Target for GaAlAs2 (Pmc2_1): mean nearest-neighbour distance of 2.3751 Å, tolerance 0.0050 Å. The setting varied is share of As replaced by P. Calculations use WC in SIESTA 5.4.2. Only 0, 25, 50, 75 and 100 % are open for calculation.

The first calculation, at 50 %, returns 2.3984 Å.

Too high, and the direction is not yet known. Second run at 0 %: 2.4671 Å.

Straight-line estimate: 67 %. Next run at 75 %, the nearest available, returns 2.3843 Å.

Moving further in the same direction, to 100 %: 2.3723 Å.

This result is close enough to 2.3751 Å, and the search ends.

For exactly 2.3751 Å, interpolation gives about 94.2 %.